Suppose we need InAlN2 (Cm) with a volume per atom of 12.85 Å³, within 0.02 Å³. Which biaxial strain in the (001) plane achieves this? Calculations with PET-MAD-S 1.6 in UPET will tell. Calculations are available only at the following settings: -0.75, 0, +0.75 and +1.5 %.

A first calculation at 0 % returns 12.78 Å³.

Recall that stretching a crystal usually gives it more volume. The value so far being too low, the next run takes +0.75 %, and the result is 12.90 Å³.

Here the search ends without success. The results for 0 % and +0.75 %, two neighbouring settings, bracket the target of 12.85 Å³, and neither is close enough. We report +0.75 % as the closest, with 12.90 Å³. A straight line between the two would reach the target at about +0.44 %.